**Screening crystals of space group I4/mcm that contain fluorine for a chosen band gap on the k-point mesh**

Calculations with PBE+U in VASP, one candidate at a time, are to find which of 12 crystals of space group I4/mcm that contain fluorine has a band gap on the k-point mesh of 1.8 eV within 0.1 eV. A gap below 0.1 eV counts as zero.

Each candidate's mean atomic mass, known beforehand, is given below.

```
candidate,mean atomic mass (u)
CdNiF4,41.18
Ca3FeO4F,28.79
MnInF4,40.96
CrPb3O4F,84.07
CaMnF4,28.50
FeAuF4,54.80
Cs4VCuF8,57.01
MnHgF4,55.25
FeHgF4,55.40
Sr3CoO4F,44.98
Mg3CrO4F,23.10
Sr3CrO4F,44.21
```

For crystals of space group I4/mcm that contain fluorine, earlier results show that a higher mean atomic mass mostly goes with a smaller band gap on the k-point mesh, and this guides the choice.

The search starts with CaMnF4, which gives 4.3 eV.

Too high. Moving to a higher mean atomic mass, the next candidate is Cs4VCuF8 (57.01 u), which gives 0.0 eV.

A straight line through the two latest results suggests a mean atomic mass near 45.08 u. The remaining crystal closest to it is Sr3CoO4F (44.98 u), with a result of 1.8 eV.

This is the crystal in question, and no further candidates need be examined.